Target lattice parameter c of Al6AsP5 (P-4m2): search over pressure

The lattice parameter c of Al6AsP5 (P-4m2) is to reach 16.3841 Å, within 0.0100 Å, by choice of the pressure. Runs use PET-OMat-S in UPET. The available settings are limited to 0, 1, 2, 3 and 4 GPa.

The first run, at 2 GPa, gives 16.5022 Å. The value so far is too high. Since pressure usually shortens the lattice parameters, the next run uses 4 GPa, which gives 16.3823 Å. That is close enough to the target, so the search stops here.